The aim is to identify the biaxial strain in the (0001) plane for which the density of Ni4Si3Ge (R3) equals 6.892 g/cm³ to within 0.005 g/cm³. This is addressed by calculations with UPET at the PET-OMat-S level. Runs are possible at -3, -2, -1 and 0 % only, and no other settings were considered.

Starting at 0 %, the calculation yields 6.848 g/cm³. It is known that stretching a crystal usually lowers its density. With the value so far too low, −1 % was therefore calculated next, giving 6.890 g/cm³. This result meets the target within the tolerance. The search was accordingly concluded, two runs having been made in all.